**A crystal with the wanted refractive index, picked from crystals of space group Cm**

Task: among 8 crystals of space group Cm, find one with a refractive index of 2.832 to within 0.020. Candidates are calculated one after another with r2SCAN in the unnamed plane-wave code. Earlier calculations give the band gap for all candidates, collected in this table.

| candidate | band gap (eV) |
|---|---|
| Sc3AlInN5 | 1.32 |
| Na3Y3Se5S | 2.34 |
| Mg4BeCdTe6 | 2.80 |
| Ba2CuAgO3 | 1.89 |
| Ga4Te2SeS3 | 2.36 |
| NaYSeS | 2.47 |
| Ba3SrCaO5 | 2.75 |
| Sc2NbSbO8 | 3.79 |

For crystals of space group Cm, past results show band gap and refractive index mostly moving in opposite directions: a larger band gap, a lower refractive index. That steers the search. Starting with Ba2CuAgO3: 2.059. Too low, so we chose Sc3AlInN5, with a smaller band gap of 1.32 eV. It gives 2.820. Sc3AlInN5 meets the target with 2.820, after two runs.